This section determines the pressure at which BiFeO3 (R3c) attains an effective electron mass of 1.13 mₑ, within 0.06 mₑ, using PBEsol+U calculations carried out in SIESTA. Before these calculations, all structures were relaxed with PBE. Calculations are available at 0, 5, 10, 15 and 20 GPa and at no other settings.

At 0 GPa, the starting point, the result is 3.28 mₑ.

Too high a value from the first run, made at the end of the available range, leaves only one direction open. The next run therefore uses 10 GPa and gives 1.31 mₑ.

Since the value moved towards the target without getting there, 20 GPa, further in the same direction, is tried next and gives 0.83 mₑ.

According to a straight line through the two most recent results, the target lies at about 13.8 GPa. Since the nearest setting available is 15 GPa, the next run is made there and gives 1.02 mₑ.

Although the results for the neighbouring settings 10 GPa and 15 GPa enclose the target of 1.13 mₑ, both remain outside the tolerance. The best of them is 15 GPa, which gives 1.02 mₑ. By linear interpolation the target would be reached at about 13.1 GPa.

Gathered here, in the order of their execution, are all the runs described in this section.

```
pressure (GPa)	electron mass (mₑ)
0	3.28
10	1.31
20	0.83
15	1.02
```